At which share of Sn replaced by C does the volume per atom of Si5Sn (P3m1) reach 20.45 Å³, to within 0.20 Å³? Calculations with GFN1-xTB in tblite answer this. Calculations are limited to 0, 25, 50 and 75 %.

The first run, at 75 %, gives 19.28 Å³. 25 % comes next and gives 21.59 Å³. The opening run, made at the end of the range, came out too low, which left only one direction to search. A straight line through the last two runs reaches the target at about 50 %. The nearest available setting, 50 %, gives 20.33 Å³. That is within the tolerance, so the search ends here.